Target: a band gap of 2.197 eV for Mg3Zn3Se5S (Cm), to within 0.010 eV. Variable: biaxial strain in the (001) plane. Calculations: rSCAN, GPAW 26.7.0. Lattice parameters and atomic positions come from an earlier relaxation with r2SCAN. Calculations are available only at 0, +0.75, +1.5 and +2.25 %.

The search begins at 0 % with a result of 2.274 eV.

The value from the first run, taken at the outermost setting, was too high. This left one side of the range open, and +0.75 % was tried next, with the result 2.199 eV. This meets the target within the tolerance. No further runs were made.